### Finding the biaxial strain in the (0001) plane that gives CuAu2 (P-3m1) its target mean nearest-neighbour distance

At which biaxial strain in the (0001) plane does the mean nearest-neighbour distance of CuAu2 (P-3m1) hit 2.682 Å, within 0.001 Å? We find out by running PBE calculations in VASP 6.6.1. For this study, runs are limited to -0.75, 0, +0.75 and +1.5 %, with nothing in between.

We start at +1.5 % and get 2.678 Å. The starting run used an end-of-range setting, and the result undershot. Only one side is left to try, so 0 % comes next, with a result of 2.687 Å. A linear estimate from the last two points puts the target near +0.83 %, so we run the closest setting, +0.75 %, and get 2.682 Å. That result is within the tolerance, which wraps up the search after three runs.